## Screening crystals of space group I-4m2 for a target value of band gap

The question here is which of 12 crystals of space group I-4m2 has a band gap of 1.71 eV, within 0.10 eV. The band gap is calculated with PBE in Quantum ESPRESSO, for one candidate at a time.

The candidates are listed below together with their mean atomic mass, which is known already.

| candidate | mean atomic mass (u) |
|---|---|
| GaGeSbTe4 | 111 |
| In5AsP4 | 77 |
| AlGa2As2N | 55 |
| ScGeSbTe4 | 107 |
| LuYV2O8 | 41 |
| MnS | 43 |
| CdNiPCl | 59 |
| Al2Ga3P5 | 42 |
| Al2GaP3 | 36 |
| Zn4BeS5 | 43 |
| Ge4Sn | 82 |
| Cd5TeSe2S2 | 91 |

Earlier results for crystals of space group I-4m2 show that those with a higher mean atomic mass mostly have a smaller band gap. This guides the choice among the candidates.

We begin with MnS, for which the calculation gives 1.17 eV. This is too low, so a crystal with a lower mean atomic mass comes next: Al2GaP3, whose mean atomic mass is 36 u. It gives 1.65 eV. With this value inside the tolerance, the crystal in question has been found.